Finding a crystal with a given effective electron mass among crystals that contain indium

We search 13 crystals that contain indium for one with an effective electron mass of 0.05 mₑ, within 0.01 mₑ, computing candidates one by one with LDA in VASP. Structural relaxation was done separately, with PBEsol.

Known values of the band gap, taken from earlier calculations, are given for all candidates in the table.

```
candidate          band gap (eV)
AlInO3 (R3c)                2.44
YAlIn2O6 (R3)               2.53
ScInSi2O7 (C2)              3.57
ScInN2 (P-4m2)              1.28
ScInN2 (Pm)                 1.38
ScGaIn2O6 (R3)              2.42
Ba3In2O6 (I4/mmm)           0.91
AlIn2AsP2 (P3m1)            0.56
AlGa4InP6 (R3)              1.16
ScInN2 (Fd-3m)              1.61
YScIn2N4 (P2/m)             1.77
Al3InAs3P (Pm)              1.00
LuAlIn2O6 (R3)              2.53
```

Earlier results for crystals that contain indium show that those with a larger band gap mostly have a larger effective electron mass. This guides the choice of candidates.

1. We start with ScInN2 (P-4m2), which gives 0.27 mₑ.
2. Too high. Moving to a smaller band gap, we try AlIn2AsP2 (0.56 eV) and get 0.06 mₑ.

That matches the target of 0.05 mₑ, and the search among crystals stops here.